Calculations with LDA (VWN) in FLEUR MaX-R8.1 are used to find the biaxial strain in its plane at which MoTe2 (single layer) has a band gap of 0.94 eV, to within 0.03 eV. Structures relaxed previously with PBE were used for these calculations. Calculations are available for 0, +1.5, +3 and +6 % only.

A first run at 0 % gives 1.07 eV. The first run was made at the extreme setting and gave a value that is too high, so only settings on one side remain. The next run, at +3 %, gives 0.86 eV. A linear estimate from the last two runs places the target at about +1.9 %, so the nearest available setting, +1.5 %, is used. It gives 0.96 eV. With this, the tolerance is satisfied. In total, three runs were made.

The complete sequence of runs is given in the table below.

| strain (%) | band gap (eV) |
|---|---|
| 0 | 1.07 |
| 3 | 0.86 |
| 1.5 | 0.96 |